Our question: among 11 crystals of space group Im-3m, which one has a mean nearest-neighbour distance of 2.05 Å, to within 0.03 Å? Each candidate is calculated separately with r2SCAN in VASP. We already have the mean atomic mass for all the candidates, as listed here.

| candidate | mean atomic mass (u) |
|---|---|
| Ga4FeIr3 | 113.9 |
| Y3BiCl12 | 56.3 |
| Cs4Cd3PbBr12 | 101.7 |
| Al3Ni4Pt | 63.8 |
| Zr4Ni7Ge6 | 71.3 |
| Cs4CaPb3Br12 | 107.6 |
| La4Al3FeO12 | 44.2 |
| CsK3Au4 | 129.8 |
| AlNi4Ge3 | 60.0 |
| Zn7Pt3 | 104.3 |
| MnGa4 | 66.8 |

When we look at earlier results for crystals of space group Im-3m, a higher mean atomic mass tends to go with a larger mean nearest-neighbour distance. That gives us a sensible way to choose.

1. To begin, we take AlNi4Ge3, which gives 2.51 Å.
2. Too high. The next candidate should have a lower mean atomic mass, so we take La4Al3FeO12, at 44.2 u, and get 2.04 Å.

This crystal matches the target closely enough, and the search is complete.